### Target minimum direct gap within a set of crystals that contain oxygen

Goal: find which of 9 crystals that contain oxygen has a minimum direct gap of 4.34 eV, within 0.08 eV. Candidates are calculated one at a time with PBE in GPAW 26.7.0.

For each candidate, the formation energy from earlier calculations is listed below.

| candidate | structure | formation energy (eV/atom) |
|---|---|---|
| BaCaYBiO6 | F-43m | -2.31 |
| LuScB2O6 | R-3 | -3.03 |
| ZrHfPb2O6 | R3m | -2.50 |
| SnSiO4 | C222_1 | -2.00 |
| ScAlO3 | R32 | -3.17 |
| Ba2TaBiO6 | Fm-3m | -2.49 |
| SiGeO4 | Cm | -2.11 |
| HfSiO4 | C222_1 | -2.92 |
| Lu2Si2O7 | C2/m | -3.13 |

For crystals that contain oxygen, earlier results link a higher formation energy mostly to a smaller minimum direct gap. The next candidate is chosen accordingly. ZrHfPb2O6 comes first and gives 3.08 eV. Since the value is too low, we pick Lu2Si2O7, whose formation energy is lower at -3.13 eV/atom. The result is 4.66 eV. A linear estimate from the last two results places the target near a formation energy of -3.00 eV/atom. The closest remaining candidate is LuScB2O6, at -3.03 eV/atom, which gives 4.39 eV. This crystal fits the target within tolerance, so the search stops here.